**Picking a crystal by volume per atom from among crystals of four elements**

Which of these 10 crystals of four elements has a volume per atom of 11.74 Å³? We accept anything within 0.40 Å³ and check candidates one by one with MACE-MPA-0 calculations in MACE 0.3.16.

To guide the choice we have the mean atomic mass for all candidates, as listed here.

```
candidate	structure	mean atomic mass (u)
MgHg3S2O2	P3m1	90
CaRu2SnO6	R32	46
HfTiSn2O8	P-1	49
Mg2Zn2CdO5	Cm	37
CaHgSeO	P3m1	84
MnAgPtSn	F-43m	119
TiSiGe2O8	Pmmn	29
Ta2WMoC4	Pmm2	86
Ba2ZrSnO6	P4/mmm	58
Al2Ga2Bi2O9	Pbam	50
```

Earlier results give a useful rule for crystals of four elements: where the mean atomic mass is higher, the volume per atom is mostly larger as well. We let this guide the choice.

1. We begin with Al2Ga2Bi2O9. The calculation gives 12.95 Å³.
2. The result exceeds the target, so a lower mean atomic mass is needed. CaRu2SnO6 has 46 u and gives 11.91 Å³.

That matches the target of 11.74 Å³, and we can stop after two runs.